### Screening crystals of space group R-3m that contain fluorine by elastic constant C44

We calculate the elastic constant C44 of 15 crystals of space group R-3m that contain fluorine one after the other with SevenNet-0 in SevenNet, until a value lies within 1 GPa of 33 GPa. The candidates and their formation energies, as obtained in earlier calculations, are as follows.

| candidate | formation energy (eV/atom) |
|---|---|
| KIF2 | -1.798 |
| LiSbF4 | -2.369 |
| CsNaF2 | -2.550 |
| K4LiF5 | -2.669 |
| Rb4AsF | -0.878 |
| YAgF4 | -3.016 |
| PtGeF6 | -1.424 |
| NaInF4 | -2.571 |
| NaScF4 | -3.508 |
| LiTlF4 | -2.113 |
| AgHF2 | -1.300 |
| RbIF2 | -1.799 |
| NaYF4 | -3.623 |
| CdPtF6 | -1.557 |
| BaCaF4 | -3.832 |

Among crystals of space group R-3m that contain fluorine, a higher formation energy has mostly gone with a lower elastic constant C44 in earlier results, and the search uses this as a guide. First, KIF2 is calculated. Its elastic constant C44 is 2 GPa. Below target, so the search moves to BaCaF4, with a lower formation energy (-3.832 eV/atom), and obtains 33 GPa. The search therefore ends: this is the crystal sought.